Using Stillinger-Weber in LAMMPS, runs at several settings of biaxial strain in the (0001) plane are made until the density of Zn3Cd5Se7S (R3m) lies within 0.010 g/cm³ of 5.501 g/cm³. The setting must be one of -3.6, -2.4, -1.2 and 0 %, as no other runs are possible.

A first calculation at −2.4 % yields 5.680 g/cm³. So far the result is too high, and stretching a crystal usually lowers its density. This points to −1.2 % as the next setting. It gives 5.587 g/cm³.

Drawing a straight line through the last two results puts the target at about −0.1 %, so 0 % is run next and gives 5.498 g/cm³. This is within the tolerance, so the search ends here.